**Effect of pressure on the lattice parameter a of Cs2HgBiF6 (Fm-3m), with a target value in view**

The aim is to find the pressure at which Cs2HgBiF6 (Fm-3m) has a lattice parameter a of 9.572 Å, to within 0.010 Å. I use PBEsol in GPAW 26.7.0. I can run calculations only at the following settings: 0, 1, 2, 3 and 4 GPa.

The first run, at 1 GPa, gives 9.486 Å.

So far the result is too low. Because pressure usually shortens the lattice parameters, the next run used 0 GPa. It gives 9.569 Å. It matches the target of 9.572 Å within the tolerance. Search complete.